For InAs (zinc blende), I need the share of In replaced by Ga that brings the band gap to 0.6 eV, within 0.1 eV. The runs use r2SCAN in GPAW 26.7.0. I have no settings other than 25, 50, 75 and 100 % to work with.

The first run, at 50 %, gives 0.3 eV.

Too low, direction unknown. I try 100 % and get 1.0 eV.

A straight line through the last two runs reaches the target at about 71 %. The nearest setting available is 75 %, which gives 0.6 eV.

That is within the tolerance, so I stop here.